## Dependence of the lattice parameter a of ZnCdSn2O6 (R3) on share of Sn replaced by Ge

At what share of Sn replaced by Ge does the lattice parameter a of ZnCdSn2O6 (R3) reach 5.38 Å within 0.02 Å? Runs with MACE-MPA-0 in MACE settle this. Calculations are available only at 0, 25, 50, 75 and 100 %, so the answer must be chosen from these settings.

The search begins at 50 % with a value of 5.31 Å.

The value is below the target. As a single point gives no direction, the next run is at 0 %, which yields 5.46 Å.

A straight line through the two latest results gives about 27 % for the target. The nearest available setting, 25 %, yields 5.38 Å.

This agrees with the target of 5.38 Å within the tolerance, so the search ends after three runs.